**How the biaxial strain in the (010) plane can bring Al2GaP3 (C222) to a wanted mean nearest-neighbour distance**

The aim of this part is to find the biaxial strain in the (010) plane at which the mean nearest-neighbour distance of Al2GaP3 (C222) reaches 2.337 Å, to within 0.002 Å, using PET-MAD-S 1.6+D3(BJ) calculations in UPET. Only the settings -3, -2, -1 and 0 % were available for the runs.

At 0 %, the first calculation gives 2.356 Å.

Physics gives a clear hint here: stretching a crystal usually moves its atoms apart. With the value too high, the next setting to try was -2 %, and it produced 2.340 Å.

The last step went in the right direction but not far enough, so the next run was made further on at -3 %, which gives 2.332 Å.

Neither -3 % nor -2 % meets the tolerance, although the target of 2.337 Å lies between their results and the two settings are neighbours. The closest result is 2.340 Å, from -2 %. Drawing a straight line between both results gives about -2.4 % for the target.